To find which of 10 crystals of two elements reaches a volume per atom of 26.250 Å³, to within 0.800 Å³, the candidates go through WC calculations in SIESTA 5.4.2 one at a time. The mean atomic mass of every candidate is already known and listed below.

```
candidate           mean atomic mass (u)
SrSn3 (Cu3Au type)                110.94
InP (I4/mcm)                       72.90
Cu2F3 (R-3c)                       36.82
ScAg2 (I4/mmm)                     86.90
Li3N (P6_3/mmc)                     8.71
SiO2 (I4_1/amd)                    20.03
MoP (rock salt)                    63.46
CsK4 (C2/m)                        57.86
Si7Sn (P3m1)                       39.41
CaGa5 (F-43m)                      64.78
```

Earlier results for crystals of two elements show that those with a higher mean atomic mass mostly have a larger volume per atom. This guides the choice of the next candidate.

The search starts with MoP, whose volume per atom turns out to be 14.948 Å³. That is too low, so the next candidate should have a higher mean atomic mass: ScAg2, at 86.90 u. It gives 18.060 Å³. The value falls short, which calls for a higher mean atomic mass. Next comes SrSn3, with 110.94 u, and it yields 28.160 Å³. SrSn3 gave the closest result, 28.160 Å³, but it does not settle the question. The runs so far and the rule guiding the search suggest that the crystal in question would have a mean atomic mass from 86.90 u to 110.94 u. No untried candidate falls within those bounds, so the search ends here without a hit.